We have 10 crystals of space group P3m1. We want one with a band gap of 2.543 eV, give or take 0.050 eV. Each candidate is calculated in turn, using PBEsol in VASP. The crystal structures were relaxed beforehand, with LDA. The table below lists the mean atomic mass of each candidate. These values are already known.

```
candidate   mean atomic mass (u)
Ta2GeSnC2                     96
AlGa2As3                      65
GaInN2                        53
Si5Ge2Pb5                    110
AlGa2N3                       35
AlGa2Sb3                      89
AlGa2P3                       43
Al2AsP                        40
Si3Ge2SnC2                    47
LiFeSeS                       43
```

Here a rule from crystals of space group P3m1 helps. As the mean atomic mass goes up, the band gap mostly goes down in these crystals. We choose accordingly.

1. First up: AlGa2As3. We get a band gap of 0.868 eV.
2. To bring the value up, the next candidate has a lower mean atomic mass: AlGa2N3 (35 u). The result is 2.514 eV.

This crystal is the one we were looking for.